For ZrGeO4 (I4_1/a), the biaxial strain in the (100) plane yielding an in-plane stress of 6.0 GPa to within 0.6 GPa is sought. HSE06 calculations with the unnamed plane-wave code are used for this purpose. No settings other than -1.6, -0.8, +0.8 and +1.6 % were available for the calculations.

An initial run at +0.8 % yields 3.0 GPa.

The value obtained so far was too low. Since more stretching needs more tensile stress, the search was moved to +1.6 %, where 5.8 GPa was obtained.

The target of 6.0 GPa is thus met within the tolerance, and no further runs were required.